For KScRu2O6 (P4/mmm), we vary the pressure and calculate the density with vdW-DF-cx in SIESTA 5.4.2 until it meets 5.514 g/cm³, within 0.020 g/cm³. We can run calculations only at 0, 3, 6 and 12 GPa.

At 3 GPa, the first calculation yields 5.605 g/cm³. Because pressure raises the density, a result that is too high points to 0 GPa as the next setting. That run gives 5.524 g/cm³. That is within the tolerance, which ends the search after two runs.